# A wanted density for SiO2 (rutile) by adjusting the strain along [110] under uniaxial stress

At which strain along [110] under uniaxial stress does the density of SiO2 (rutile) reach 4.495 g/cm³, within 0.006 g/cm³? Runs with LDA in Quantum ESPRESSO 7.5 answer this. Runs are restricted to -3.6, -2.4, -1.2 and 0 %, and the search is confined to these settings.

The search begins at 0 %, with a result of 4.373 g/cm³. It is known that stretching a crystal usually lowers its density. Because the current value is too low, the next run used -1.2 % and obtained 4.415 g/cm³. The last two runs, joined by a straight line, point to about -3.5 %. At -3.6 %, the nearest available setting, the result is 4.497 g/cm³. Since the result is within the tolerance, the search ends.

All runs are collected in the following table in the order they were carried out.

```
strain (%)  density (g/cm³)
0                     4.373
-1.2                  4.415
-3.6                  4.497
```